This search looks for a shear modulus of 26.9 GPa, within 1.0 GPa, among 10 crystals that contain silver. Each candidate is calculated in turn with WC in SIESTA 5.4.2. The following table lists the formation energy of every candidate from earlier calculations.

| candidate | formation energy (eV/atom) |
|---|---|
| CuAg3I4 (P-43m) | -0.338 |
| Cu5Ag3 (I4/mmm) | 0.128 |
| InAgSe2 (R-3m) | -0.350 |
| CuAg3 (Cu3Au type) | 0.080 |
| BaAgBi (P6_3/mmc) | -0.706 |
| Cu3AgI4 (P-43m) | -0.290 |
| AlAgTe2 (I-42d) | -0.248 |
| LiAgSnSb2 (P-4m2) | -0.101 |
| Ag3Sn (Cu3Au type) | -0.019 |
| InAgS2 (I-42d) | -0.480 |

Earlier results for crystals that contain silver show that a higher formation energy mostly goes with a higher shear modulus. This trend guides the choice of candidates. The first candidate is CuAg3I4. Its shear modulus comes out as 6.3 GPa. The result undershoots. A higher formation energy should help, so we take Ag3Sn (-0.019 eV/atom). It returns 26.9 GPa. This lies within the tolerance, so this crystal is the one looked for.